At what biaxial strain in the (100) plane does the mean nearest-neighbour distance of Zr2Ti2NbN5 (Immm) reach 2.1925 Å, within 0.0010 Å? We answer this with r2SCAN calculations in GPAW 26.7.0. The calculations can be done at -1.5, 0, +1.5 and +3 %. No other settings are available.

Our first setting is 0 %. It gives 2.1848 Å. With the value too low, we look to what we know: stretching a crystal usually moves its atoms apart. This points to +3 %, which gives 2.1952 Å. One result at 0 % and one at +3 % bracket the target. So we go to +1.5 %, in between. It gives 2.1887 Å. Neither +1.5 % nor +3 % gives a result within the tolerance. These two settings sit next to each other, and 2.1925 Å lies between what they give. So there is no setting left to try. The nearest result comes from +3 %: 2.1952 Å. Joining the two results with a straight line gives about +2.4 % for the target.